At which pressure does the volume per atom of ZrH2 (I4/mmm) reach 9.196 Å³, within 0.040 Å³? Calculations with PW91 in ABINIT answer the question. Calculations are available only at 0, 4, 8 and 12 GPa.

The search begins at 12 GPa, which gives 8.512 Å³. The value found up to this point is too low. Pressure lowers the volume per atom, so the search moves to 4 GPa, where the result is 8.954 Å³.

A straight line through the last two runs reaches the target at about -0.4 GPa. The nearest available setting is 0 GPa, which gives 9.220 Å³. That is close enough to the target of 9.196 Å³, and the search stops here.